We now ask which of 11 crystals of three elements has a Debye temperature of 403 K, within 20 K, calculating the Debye temperature for one candidate at a time with PET-OMat-S in UPET 0.3.1. Each candidate's mean nearest-neighbour distance is already available from earlier calculations, and the table below sets these values out.

| candidate | structure | mean nearest-neighbour distance (Å) |
|---|---|---|
| Mn2HgSn | Pmmm | 2.89 |
| CaMgGe | half-Heusler | 2.94 |
| TiNiGe | half-Heusler | 2.45 |
| CaTiGa4 | P6/mmm | 2.70 |
| Al4PN3 | P-43m | 2.00 |
| InAgSe2 | P3m1 | 2.62 |
| Fe2Ni4Pt3 | C2/m | 2.58 |
| ZrVC2 | P4/mmm | 2.21 |
| VCo4Ge | Pmc2_1 | 2.40 |
| Co3IrSi4 | Pm | 2.30 |
| Si10GePb | Cm | 2.40 |

Earlier results for crystals of three elements show that those with a larger mean nearest-neighbour distance mostly have a lower Debye temperature, and this guides our choice among the candidates.

We start with Al4PN3, whose Debye temperature comes out as 753 K.

Since the result is too high, TiNiGe comes next. Its mean nearest-neighbour distance of 2.45 Å is larger. The calculation gives 462 K.

By a linear estimate from the last two results, the target should lie at a mean nearest-neighbour distance of about 2.54 Å. The candidate left that comes nearest is Fe2Ni4Pt3, with 2.58 Å, and its result is 346 K.

At this point the search can go no further. The rule we have followed, together with what the calculations have shown, puts the mean nearest-neighbour distance of the wanted crystal somewhere between 2.45 Å and 2.58 Å, yet none of the remaining candidates lies there. Of everything computed in the three runs, the value for Fe2Ni4Pt3 came closest, at 346 K.